A crystal with the target shear modulus among crystals of space group Pm that contain chlorine

I looked for a crystal among 9 crystals of space group Pm that contain chlorine whose shear modulus is 4.64 GPa, allowing 0.30 GPa either way, using PET-MAD-S 1.6 in UPET on one candidate at a time. I list the formation energy of each candidate here, as known from earlier calculations.

| candidate | formation energy (eV/atom) |
|---|---|
| Ca4BrClF6 | −3.8064 |
| Na8Tl2Br2ClF7 | −2.3659 |
| Ba4ClF7 | −3.9812 |
| CsRbGe2Cl6 | −1.5305 |
| CsSrBr2Cl | −2.4758 |
| Ca4Cl5F3 | −3.2418 |
| Y2Br3Cl3 | −2.4495 |
| Sc2Br3Cl3 | −2.1904 |
| Cd4AsPCl2 | −0.5219 |

In earlier results for crystals of space group Pm that contain chlorine, the formation energy and the shear modulus mostly move in opposite directions, with a higher formation energy usually meaning a lower shear modulus. This guides my choice.

Starting with Sc2Br3Cl3, I obtain a shear modulus of 9.34 GPa. Too high, so I move to a higher formation energy and pick CsRbGe2Cl6 (−1.5305 eV/atom). The result is 4.46 GPa. That matches the target of 4.64 GPa, so the search ends here after two runs.